Finding the share of As replaced by P at which In2SbAs (P3m1) reaches a target lattice parameter a

The aim is to find the share of As replaced by P at which In2SbAs (P3m1) has a lattice parameter a of 4.358 Å, to within 0.004 Å. I use PET-OMAD-S in UPET 0.3.1. Available settings: 0, 25, 50, 75 and 100 %. Calculations at other settings are not possible.

At 75 %, the result is 4.380 Å. This is too high. A single run does not tell me the direction, so I add a run at 50 % and get 4.401 Å. The last step went the wrong way, so I try 100 %, on the other side. It gives 4.358 Å. 100 % gives 4.358 Å, which is close enough to 4.358 Å. That completes the search in three runs.